This section finds the pressure giving NaAuC2N2 (R-3) a density of 5.4 g/cm³, within 0.1 g/cm³, using PBEsol calculations in Quantum ESPRESSO. The permitted settings are 0, 2.5, 5 and 7.5 GPa. No other values can be requested.

Run 1: 0 GPa, result 4.4 g/cm³. The current value is too low. Since pressure raises the density, the next setting is 2.5 GPa, which gives 4.9 g/cm³. The last two runs, joined by a straight line, give an estimate of 5.0 GPa. At 5 GPa, the nearest setting available, the result is 5.2 g/cm³. Fitting a straight line to the last two results puts the target near 6.7 GPa. The run at 7.5 GPa, the closest available setting, gives 5.4 g/cm³. That lies within the tolerance, so no further runs are made.

The following table lists every run described above, in order of execution.

\begin{tabular}{lr}
\hline
pressure (GPa) & density (g/cm³) \\
\hline
0 & 4.4 \\
2.5 & 4.9 \\
5 & 5.2 \\
7.5 & 5.4 \\
\hline
\end{tabular}